Using r2SCAN in the unnamed plane-wave code, we calculate the ionisation energy of 16 films that contain lithium one at a time until we find one at 5.55 eV, within 0.10 eV. For each candidate, the band gap is known from previous calculations, as listed below.

| candidate | crystal structure | film | band gap (eV) |
|---|---|---|---|
| Li2TaSbO6(11-20) | R-3 | 10.4 Å | 3.0 |
| NaLiCl2(11-20) | R-3m | 7.5 Å | 5.6 |
| Li2HIO(001) | Pnma | 9.7 Å | 4.4 |
| LiCu2F5(001) | Cmcm | 9.7 Å | 0.8 |
| Li2TiF6(001) | P4_2/mnm | 13.6 Å | 5.1 |
| Li5Ga5Te8Se2(11-20) | – | 11 Å, Se at the surface | 1.1 |
| LiCuBrCl(11-20) | P3m1 | 9.7 Å | 2.5 |
| Li2SO4(100) | P2_1/c | 8.1 Å | 6.7 |
| Li2ScInO4(100) | I-4m2 | 6.4 Å | 3.1 |
| Li3AlGa2Se3S3(010) | Cm | 16.5 Å | 1.5 |
| LiAlO2(11-20) | R-3m | 14.0 Å | 4.3 |
| Li2HCl(10-10) | R-3m | 3.8 Å | 3.7 |
| BaLi2GeS4(100) | I-42m | 6.7 Å | 3.1 |
| LiGe2N3(110) | Cmc2_1 | 4.8 Å | 2.6 |
| LiNbO3(0001) | R-3 | 4.7 Å | 4.6 |
| Li5Zn7In2P7(110) | – | 14 Å, In at the surface | 1.0 |

For films that contain lithium, previous results suggest that the band gap and the ionisation energy tend to rise together: a larger band gap mostly means a higher ionisation energy. The search makes use of this. Our first calculation was for BaLi2GeS4(100). Its ionisation energy is 6.39 eV. Too high. We therefore moved to a smaller band gap and took LiCuBrCl(11-20), with 2.5 eV. It yields 5.29 eV. A linear estimate from the two most recent results gives a band gap of about 2.6 eV. The nearest remaining crystal is LiGe2N3(110), with 2.6 eV, and it gives 5.54 eV. That matches the target of 5.55 eV within the tolerance, and the search ends after three runs.